# Which of the crystals of space group I4/mmm has the wanted minimum direct gap

Which of 9 crystals of space group I4/mmm has a minimum direct gap of 2.0 eV, within 0.1 eV? To find out, I calculated the minimum direct gap with rSCAN in VASP 6.6.1 for one candidate after another.

Here are the candidates with their mean nearest-neighbour distance, as found in earlier calculations:

```
candidate  mean nearest-neighbour distance (Å)
SrC2                                      1.76
Sc2SO2                                    2.26
Cd5SeS4                                   2.71
MgC2                                      1.56
Sc2TeO2                                   2.33
CaC2                                      1.69
BaC2                                      1.84
Zr2Hf3O10                                 2.18
Pb5SeS4                                   2.97
```

For crystals of space group I4/mmm, the earlier data suggest a pattern: the mean nearest-neighbour distance and the minimum direct gap mostly move in opposite directions. So when I needed a smaller minimum direct gap, I looked at candidates with a larger mean nearest-neighbour distance. I calculated Zr2Hf3O10 first. The result was 4.0 eV. The result was above the target, so the next run was Cd5SeS4, with its larger mean nearest-neighbour distance of 2.71 Å. It gave 1.4 eV. To bring the value up, I turned to a crystal with a smaller mean nearest-neighbour distance. That was Sc2TeO2, at 2.33 Å, which gave 2.0 eV. Since this result is within the tolerance, I stopped here. This is the crystal the search was for.